The task is to find, among 14 crystals of space group R3 that contain oxygen, one whose volume per atom is 11.34 Å³ to within 0.10 Å³. Each candidate is calculated separately with PET-MAD-S 1.6 in UPET. The mean atomic mass of every candidate is already known and is listed below.

<table>
<tr><th>candidate</th><th>mean atomic mass (u)</th></tr>
<tr><td>MgCdSn2O6</td><td>47.01</td></tr>
<tr><td>NaLiTaNbO6</td><td>39.98</td></tr>
<tr><td>NaV2HO6</td><td>22.19</td></tr>
<tr><td>Na2TaVO6</td><td>37.39</td></tr>
<tr><td>MgCdSiGeO6</td><td>33.34</td></tr>
<tr><td>MgTi2ZnO6</td><td>28.14</td></tr>
<tr><td>ScTiBi2O6</td><td>60.68</td></tr>
<tr><td>MgCdGeSnO6</td><td>42.40</td></tr>
<tr><td>Zn2GeSnO6</td><td>41.81</td></tr>
<tr><td>Y3AlO6</td><td>38.97</td></tr>
<tr><td>ScIn3O6</td><td>48.54</td></tr>
<tr><td>LuGaIn2O6</td><td>57.03</td></tr>
<tr><td>V2CuHO6</td><td>26.24</td></tr>
<tr><td>NaLiTaVO6</td><td>35.78</td></tr>
</table>

Earlier results for crystals of space group R3 that contain oxygen show that those with a higher mean atomic mass mostly have a larger volume per atom. This guides the choice.

We begin with ScIn3O6. Its volume per atom comes out as 12.48 Å³.

To bring the value down, we pick a crystal whose mean atomic mass is lower: NaLiTaVO6, at 35.78 u. The result is 10.62 Å³.

The linear estimate from the last two results is a mean atomic mass of about 40.72 u. Of the crystals left, NaLiTaNbO6, at 39.98 u, is nearest, and it gives 11.33 Å³.

This is the crystal we were looking for, so the search ends here.